The question here is at which share of In replaced by Al the lattice parameter c of GaIn3AsP3 (Cm) reaches 7.087 Å, within 0.020 Å. I answered it with SevenNet-0 calculations in SevenNet. The calculations can only be done at 0, 33.3, 66.7 and 100 %.

The first calculation is at 100 %. The result is 6.813 Å. The first result, taken at the outermost setting, was under the target. The search can only move one way from there, so 33.3 % followed, giving 7.100 Å.

This result is within the tolerance of the target. The search ends here. Interpolation between the runs suggests that 7.087 Å is reached exactly at about 36.3 %.